Finding the thickness of a film with (110) faces that gives Sc2AlN3 (I4/mmm) a chosen electron affinity

This section searches for the thickness of a film with (110) faces that gives Sc2AlN3 (I4/mmm) an electron affinity of 2.4 eV, within 0.1 eV, using PBE in the unnamed plane-wave code. The workflow can run calculations only at 4.4, 6.6, 8.8 and 11 Å.

At 8.8 Å, the first calculation gives 2.8 eV.

The value is too high. With only one run we cannot tell the direction, so we try 11 Å next and get 2.9 eV.

That moved us away from the target. We turn around and try 6.6 Å, which gives 2.7 eV.

We moved in the right direction but are not there yet. Going further, to 4.4 Å, gives 2.4 eV.

This meets the target within the tolerance, and the search is complete after four runs.